The question addressed was at which pressure the maximum atomic spin moment of InCo4Bi (P-6m2) attains 0.93 μB, within 0.02 μB. It was answered by PBEsol calculations performed with SIESTA. Only the settings 0, 3, 6 and 12 GPa can be used for the runs.

The first run, at 6 GPa, gave 1.11 μB.

The first value lies above the target. To establish which way to proceed, a second run was carried out at 3 GPa. The result was 1.24 μB.

According to a straight line through the last two runs, the target lies at about 10.2 GPa. The closest setting available, 12 GPa, gave 0.93 μB.

The tolerance is met, and the search is concluded with three runs in total.